Goal: among 13 crystals of space group P-6m2, find one whose mean nearest-neighbour distance is 1.9969 Å within 0.0200 Å. Calculations use MACE-MPA-0+D3(BJ) in MACE, one crystal at a time. The table lists the known mean atomic mass of every candidate.

\begin{tabular}{lr}
\hline
candidate & mean atomic mass (u) \\
\hline
Hf2SO & 101.26 \\
NaLiS2 & 23.51 \\
InTe & 121.21 \\
YHSe & 56.30 \\
GaSe & 74.35 \\
Al2SeS & 41.25 \\
Sc2GaInO6 & 37.04 \\
Ga2TeSe & 86.50 \\
LuSc2AlO6 & 38.79 \\
MoN2 & 41.32 \\
AlGaIn2S6 & 51.87 \\
AlGaIn2O6 & 42.23 \\
MgSc2SnO6 & 32.89 \\
\hline
\end{tabular}

Among crystals of space group P-6m2, mean atomic mass and mean nearest-neighbour distance mostly rise together: a higher mean atomic mass tends to mean a larger mean nearest-neighbour distance. This guides our choice.

1. The search begins with GaSe. The result is 2.4493 Å.
2. This is too high, so we pick a crystal with a lower mean atomic mass: MgSc2SnO6, at 32.89 u. It gives 2.0070 Å.

The result meets the target of 1.9969 Å, so this is our crystal.